The search covers 14 crystals that contain calcium for a volume per atom of 14.3 Å³, within 1.0 Å³. Each candidate is run separately with PBE in the unnamed code.

The mean atomic mass of each candidate is already known:

```
candidate,mean atomic mass (u)
Ca2P3 (P4/mbm),35
CaCu3C2 (P6/mmm),42
Ca2B3 (R-3m),23
BaCa2 (I4/mmm),72
Ca3ZrN3 (P3m1),36
Ca2C (P222),31
Ca2Sc (antifluorite),42
Ca2Be (P6/mmm),30
Ca3Ni (P6_3/mmc),45
CaB3F4 (Im-3m),19
CaO (Fddd),28
CaYS6 (Pm-3m),40
Ca2I (antifluorite),69
CaS4 (Pm-3m),34
```

Since a higher mean atomic mass has mostly meant a larger volume per atom for crystals that contain calcium in earlier results, the next candidate is picked by its mean atomic mass.

First candidate: Ca2Sc, with a volume per atom of 43.6 Å³.

This is too high. The next candidate should have a lower mean atomic mass. CaB3F4, at 19 u, gives 12.1 Å³.

Linear estimate: a mean atomic mass of about 21 u. Nearest remaining candidate Ca2B3 (23 u), result 14.9 Å³.

This is the crystal that was wanted, and the search ends.